### Screening crystals that contain tellurium by bulk modulus

I searched 13 crystals that contain tellurium for a bulk modulus of 53.37 GPa, allowing 1.00 GPa either way, calculating one candidate at a time with PBEsol in VASP 6.6.1. Earlier calculations give the volume per atom for all candidates. I list them below.

```
candidate           volume per atom (Å³)
Cd2TeS (Pmn2_1)                    29.11
HgTe (P3_221)                      29.93
BaTeO4 (I4_1/a)                    16.65
ZnCd3Te2S2 (Cmm2)                  27.66
Mg3Zn3TeSe5 (P31m)                 25.21
InSbTe2 (R-3m)                     30.80
CaPbTe2 (P4/mmm)                   32.62
Mg4TeSe3 (P3m1)                    27.82
LiInTe2 (I-42d)                    32.43
Mg3ZnCd2Te6 (Cm)                   32.67
Cd3HgTe4 (P-4m2)                   34.31
In2TeS4 (I4/m)                     25.31
Ca4TeSe3 (Pm-3m)                   26.94
```

Earlier results show that, among crystals that contain tellurium, a larger volume per atom mostly goes with a lower bulk modulus. This guided which candidate I tried next.

The search began with In2TeS4, which gave a bulk modulus of 20.50 GPa. That is too low, so I moved to a crystal with a smaller volume per atom: BaTeO4, at 16.65 Å³. It gave 62.31 GPa. Too high. I picked Mg3Zn3TeSe5 next, with a larger volume per atom of 25.21 Å³, and obtained 52.78 GPa. The value is close enough to 53.37 GPa, so this crystal is the one I wanted, found after three runs.